A search over the pressure for a target mean nearest-neighbour distance of Zr3Nb2C5 (I4/mmm)

Calculations with PET-MAD-S 1.6 in UPET are used to find a pressure for Zr3Nb2C5 (I4/mmm). At that setting, the mean nearest-neighbour distance should equal 2.2540 Å within 0.0020 Å. Calculations are available only at the following settings: 0, 5, 10 and 20 GPa.

The first setting is 10 GPa. It gives 2.2399 Å.

The current value is too low. We recall that pressure usually brings the atoms closer together. This points to 5 GPa as the next setting, and the calculation gives 2.2528 Å.

That value falls within the tolerance, and the search stops here.